## A target density among crystals of space group P-4m2

One at a time, 12 crystals of space group P-4m2 are calculated with PBEsol in Quantum ESPRESSO 7.5 until one gives a density of 8.56 g/cm³ within 0.20 g/cm³. Known values of mean atomic mass for all candidates are given in the following table.

| candidate | mean atomic mass (u) |
|---|---|
| Ca6As2Br3Cl3 | 52.6 |
| ZnCd3S4 | 66.4 |
| Nb5VNi2 | 79.1 |
| MoSiC2 | 37.0 |
| Li4Zr2SiGeO10 | 26.2 |
| BiSbO4 | 65.8 |
| TaSnC2 | 80.9 |
| Li2MgZnAs2 | 42.2 |
| Cu2IBr | 83.5 |
| TiNbO4 | 34.1 |
| ZnSnS2 | 62.1 |
| GaIn2Cu3Se6 | 80.3 |

Within crystals of space group P-4m2, previous results link a higher mean atomic mass mostly to a higher density. The next candidate is chosen with this in mind.

First in line is TiNbO4, with a density of 5.63 g/cm³. Since the value is too low, BiSbO4 is tried next, having a higher mean atomic mass of 65.8 u. It yields 8.57 g/cm³. With this, the crystal sought is found after two runs.